We want to know at which biaxial strain in the (110) plane the density of Si3N4 (I-43d) comes to 3.747 g/cm³, allowing a deviation of 0.010 g/cm³. Calculations with PET-OMAD-S+D3(BJ) in UPET 0.3.1 give the answer. The runs can only be made at the following settings: -4.5, -3, -1.5 and 0 %.

A first calculation at 0 % yields 3.509 g/cm³. To correct a value that is too low, we use the fact that stretching a crystal usually lowers its density. This leads to -3 %, and the run gives 3.665 g/cm³. From the last two runs, a linear estimate gives about -4.6 %. The run at -4.5 %, the nearest setting available, yields 3.751 g/cm³. This meets the tolerance, and the search finishes.